Which of 9 elemental crystals has a Debye temperature of 551 K within 20 K? To answer this, the Debye temperature was calculated candidate by candidate using PET-OMAD-S in UPET 0.3.1.

Earlier calculations give the following values of the volume per atom for the candidates.

```
candidate  structure  volume per atom (Å³)
C           P6_3/mmc                   5.6
As              R-3m                  20.7
Pd               fcc                  14.5
Bi              R-3m                  34.4
Ru               hcp                  13.3
Ba               hcp                  58.3
Hf               hcp                  21.7
Ru               fcc                  13.4
Nb             Fd-3m                  18.2
```

For elemental crystals, earlier results indicate that the Debye temperature tends to be lower when the volume per atom is larger. This was used to select the next candidate. First, Bi was calculated. The result is 122 K. Since the value falls short of the target, Hf was taken next because of its smaller volume per atom of 21.7 Å³. The result is 217 K. Too low. Moving to a smaller volume per atom, the next candidate is Ru (fcc) (13.4 Å³), which yields 562 K. This crystal meets the criterion, and the search stops here.